Finding the biaxial strain in the (001) plane that gives Al3BN4 (P-43m) the wanted electronic permittivity

The task is to find the biaxial strain in the (001) plane at which the electronic permittivity of Al3BN4 (P-43m) reaches 4.91, within 0.01. We answer this with PBEsol calculations in VASP 6.6.1. The settings we are able to run are 0, +1.2, +2.4 and +3.6 %, and no others.

We start at 0 % and get 4.89. The first run, at the outermost setting, gave a value that is too low. With that, the search can only move in one direction. Next comes +2.4 %, with a result of 4.95. The linear estimate from the last two runs is about +0.8 %. At +1.2 %, the nearest available setting, we get 4.91. That falls within the tolerance, so the search is finished.